Calculations with GLLB-SC in GPAW were used to find the share of W replaced by Mo that brought the effective electron mass of W2TeSe3 (single layer) to 0.334 mₑ, within 0.010 mₑ. Structures used here came from an earlier relaxation with r2SCAN. We could run the calculations at 0, 25, 50 and 100 %, and at no other settings.

The first run, at 50 %, gave 0.426 mₑ. Since the value was too high and one run gave no direction, the next run was placed at 25 %. Result: 0.396 mₑ. Right direction, too short a step. Continued to 0 %: 0.339 mₑ. The result lay within the tolerance, so the search stopped there.